We search 10 crystals of three elements for a maximum zone-centre phonon frequency without LO shift of 415.96 cm⁻¹, within 20.00 cm⁻¹, and calculate the maximum zone-centre phonon frequency without LO shift for one candidate at a time with PBEsol in GPAW. From earlier calculations, I already know the mean nearest-neighbour distance of every candidate:

```
candidate  structure  mean nearest-neighbour distance (Å)
RbBrO3           R3m                               1.9617
LiSbTe2      P-42_1m                               2.8660
Ta2NbGe6        C222                               2.6549
CsBiS2          R-3m                               2.9906
Si2Ge3Sn          Cm                               2.4371
GeTeO4          Cmmm                               1.9622
BaLiP          P-62m                               3.0004
AgGaS2         I-42d                               2.3558
KMgBi         P4/nmm                               3.2012
Al4Sb3As       P-43m                               2.5640
```

Earlier results for crystals of three elements show that those with a larger mean nearest-neighbour distance mostly have a lower maximum zone-centre phonon frequency without LO shift. I use this to guide the choice. The first candidate is CsBiS2, and its maximum zone-centre phonon frequency without LO shift is 247.61 cm⁻¹. The value falls short of the target. We therefore try Al4Sb3As, which has a smaller mean nearest-neighbour distance of 2.5640 Å, and obtain 349.01 cm⁻¹. A linear estimate from the last two results points to a mean nearest-neighbour distance of about 2.2823 Å. AgGaS2 comes closest among those left, with 2.3558 Å, and gives 361.48 cm⁻¹. Since the last value is too low, the next candidate is GeTeO4, with a smaller mean nearest-neighbour distance of 1.9622 Å. We obtain 691.29 cm⁻¹. The search toward the target of 415.96 cm⁻¹ ends without a match. Based on the results and the rule I follow, the mean nearest-neighbour distance should lie between 1.9622 Å and 2.3558 Å, but none of the candidates I have not yet tried falls there. The closest value belongs to AgGaS2: 361.48 cm⁻¹.